At which share of Se replaced by S does the lattice parameter a of Pb2TeSe (Pmmm) reach 4.37 Å, within 0.01 Å? Calculations with HISS in the unnamed code answer this. Sampling is restricted to 0, 33.3, 66.7 and 100 %, with nothing in between.

A first calculation at 33.3 % returns 4.43 Å. One point cannot show which way lowers the value, so a second run is made at 66.7 %: 4.41 Å.

That step went the right way but not far enough, so 100 % is next. It gives 4.37 Å. The target of 4.37 Å is met within the tolerance, and the search is complete after three runs.